**Share of S replaced by Se required for a given lattice parameter a in BiSbS3 (R3m)**

For BiSbS3 (R3m), the share of S replaced by Se is varied until the lattice parameter a comes to 3.944 Å within 0.007 Å. Method: PBE+D3(BJ), program: VASP. Only the settings 0, 33.3, 66.7 and 100 % are available for calculation.

The first run is made at 100 %. Result: 4.085 Å. 66.7 % was chosen next, because the first run, made at one end of the range, had given a value that was too high and left settings on only one side. It gave 4.036 Å. By a straight line through the two latest results, the target lies at about 4 %. The run at 0 %, nearest to it, gives 3.946 Å. This meets the target of 3.944 Å within the tolerance. No further runs were made.

The runs are summarised in the following table, in order of execution.

| share replaced (%) | a (Å) |
|---|---|
| 100 | 4.085 |
| 66.7 | 4.036 |
| 0 | 3.946 |